Finding the pressure at which TiN (rock salt) reaches a target Fermi velocity

We want the pressure at which TiN (rock salt) has a Fermi velocity of 6.96 ×10⁵ m/s. A tolerance of 0.01 ×10⁵ m/s is allowed. The runs use PBE in GPAW 26.7.0. The setting is limited to a fixed set. It can take 0, 2.5, 5, 7.5 and 10 GPa, and nothing in between.

The first run is at 10 GPa. It gives 7.23 ×10⁵ m/s.

The first run used the setting at one end of the range, and its value came out too high. Only settings on one side remain, so 7.5 GPa is next. It gives 7.17 ×10⁵ m/s.

A straight line through the last two runs reaches the target at about -1.2 GPa. The nearest available setting is 0 GPa. It gives 6.96 ×10⁵ m/s.

The tolerance is met, and no further run is needed.

For reference, the full list of runs follows. They are in the order they were done.

| pressure (GPa) | mean Fermi velocity (×10⁵ m/s) |
|---|---|
| 10 | 7.23 |
| 7.5 | 7.17 |
| 0 | 6.96 |